# Li2CdSiO4 (C2/m): choice of biaxial strain in the (001) plane for a target mean nearest-neighbour distance

Question: which biaxial strain in the (001) plane brings the mean nearest-neighbour distance of Li2CdSiO4 (C2/m) to 1.9077 Å, within 0.0010 Å? Method: PBEsol in VASP. Only -2.4, -1.2, 0, +1.2 and +2.4 % can be used as settings.

The first run, at 0 %, gives 1.9017 Å. The last result was too low. The choice of the next setting follows from the fact that stretching a crystal usually moves its atoms apart. That setting is +2.4 %. It yields 1.9137 Å. A straight line through the last two runs reaches the target at about +1.2 %. The nearest available setting is +1.2 %. It gives 1.9079 Å. That is within the allowed distance from 1.9077 Å. The search is complete.